At which biaxial strain in the (001) plane does the band gap of ScAlN2 (C2/m) reach 0.595 eV, within 0.006 eV? Calculations with LDA in GPAW 26.7.0 are used to answer this question. The geometries were not optimised in these calculations but taken from an earlier relaxation with PBEsol. Within this study, a crystal can be computed at 0, +1, +2 and +3 % only.

At +2 %, the starting point, the calculation returns 0.583 eV. The value falls short of the target. Since one point alone gives no direction, a further run follows at 0 %, yielding 0.652 eV.

Since the target falls between the values found at 0 % and +2 %, a setting in between, +1 %, is tried next. The result is 0.615 eV. Between the neighbouring settings +1 % and +2 %, the results straddle 0.595 eV, and neither is close enough to count as a success. Of the two, +2 % comes nearer, giving 0.583 eV. A linear estimate places the target at roughly +1.6 %.